## Share of Ge replaced by Ti required for a target maximum zone-centre vibration frequency in GeO2 (P3_121)

The task is to find the share of Ge replaced by Ti at which the maximum zone-centre vibration frequency of GeO2 (P3_121) reaches 953 cm⁻¹, within 3 cm⁻¹. This is determined by calculations with PBEsol in VASP. Only the settings 0, 33.3, 66.7 and 100 % can be run.

A first calculation at 33.3 % yields 945 cm⁻¹. This is below the target. Since one run does not show which direction to take, a second run is made at 0 %. It gives 902 cm⁻¹. Reversing the direction, a run at 100 % gives 975 cm⁻¹. The linear estimate is 70 %. The next run is therefore at 66.7 %, and it gives 953 cm⁻¹. This is within the tolerance, and the search ends.